### The effective electron mass of crystals of space group P4mm: finding a suitable crystal

Our task is to find, among 12 crystals of space group P4mm, a crystal whose effective electron mass equals 0.233 mₑ within 0.020 mₑ. Calculations with r2SCAN in the unnamed plane-wave code are carried out for one candidate at a time. For each candidate, the minimum direct gap has already been calculated. The table gives these values.

```json
[
  {"candidate": "Sr2Li2SeSF2", "minimum direct gap (eV)": 3.89},
  {"candidate": "MgZrO3", "minimum direct gap (eV)": 3.31},
  {"candidate": "La2AsClF2", "minimum direct gap (eV)": 0.60},
  {"candidate": "KTaBi2O6", "minimum direct gap (eV)": 2.25},
  {"candidate": "SrCd2AsP", "minimum direct gap (eV)": 1.11},
  {"candidate": "TiSnPb2O6", "minimum direct gap (eV)": 2.74},
  {"candidate": "AgBiO2", "minimum direct gap (eV)": 0.98},
  {"candidate": "BaTiO3", "minimum direct gap (eV)": 2.71},
  {"candidate": "Sr2Cu2SeSF2", "minimum direct gap (eV)": 1.89},
  {"candidate": "La2SbClF2", "minimum direct gap (eV)": 0.49},
  {"candidate": "MgHfO3", "minimum direct gap (eV)": 3.03},
  {"candidate": "Ba2TiPbO6", "minimum direct gap (eV)": 1.95}
]
```

Since earlier results for crystals of space group P4mm show that a larger minimum direct gap mostly accompanies a larger effective electron mass, we let the minimum direct gap guide the choice. For TiSnPb2O6, the first candidate, the effective electron mass is found to be 0.525 mₑ. As the result is too high, we proceed to AgBiO2, whose minimum direct gap of 0.98 eV is smaller. The calculation gives 1.088 mₑ. The rule of thumb fails for AgBiO2, whose result lies further from the target. Other factors besides the minimum direct gap must play a part. We continue the search. As the result is too high, we proceed to La2SbClF2, whose minimum direct gap of 0.49 eV is smaller. The calculation gives 0.245 mₑ. The value is within the tolerance of the target, and this crystal is the one sought.